We search 8 crystals that contain aluminium for an effective hole mass of 0.241 mₑ, with a tolerance of 0.010 mₑ. Candidates are calculated one by one using PBEsol in GPAW 26.7.0. Previous calculations provide the band gap of each candidate. The table lists them.

\begin{tabular}{lrr}
\hline
candidate & structure & band gap (eV) \\
\hline
LiAl2AgTe4 & I-4 & 1.78 \\
Al5Ga2InSb2As6 & Pm & 0.60 \\
Al4In2As3P3 & P3m1 & 0.89 \\
MgAl2Se4 & spinel & 1.70 \\
Al2GaP3 & I-4m2 & 1.49 \\
ScAl2In3N6 & P3m1 & 0.77 \\
K2AlInTe4 & I-42m & 1.23 \\
AlInCu2Te4 & I-4 & 0.56 \\
\hline
\end{tabular}

For crystals that contain aluminium, earlier results link a larger band gap to a larger effective hole mass in most cases. The choice of candidates follows this rule.

1. The first candidate is AlInCu2Te4. Its effective hole mass comes out as 0.143 mₑ.
2. The value is too low. Al4In2As3P3, with a larger band gap of 0.89 eV, comes next and gives 0.237 mₑ.

With this result the target of 0.241 mₑ is met, and the search among the crystals is complete.